Nb3WO8 (P2/m) and its mean nearest-neighbour distance: a scan of biaxial strain in the (001) plane

The aim is to find the biaxial strain in the (001) plane at which the mean nearest-neighbour distance of Nb3WO8 (P2/m) reaches 2.0245 Å, to within 0.0010 Å. This is determined from calculations with PBE in VASP. The settings open to calculation are limited to -2, -1, 0, +1 and +2 %.

Starting at −2 %, the result is 2.0033 Å. At this stage the result is too low. It is known that stretching a crystal usually moves its atoms apart, so the search moved to −1 %, which gave 2.0065 Å. Still short of the target, though in the right direction. Going further, to +1 %, gives 2.0160 Å. On a linear estimate from the two latest runs, the target lies near +2.8 %. The nearest setting is +2 %, giving 2.0239 Å. The result is within the tolerance, and no further runs are needed.

The table below gives every run, in chronological order.

| strain (%) | mean nearest-neighbour distance (Å) |
|---|---|
| −2 | 2.0033 |
| −1 | 2.0065 |
| 1 | 2.0160 |
| 2 | 2.0239 |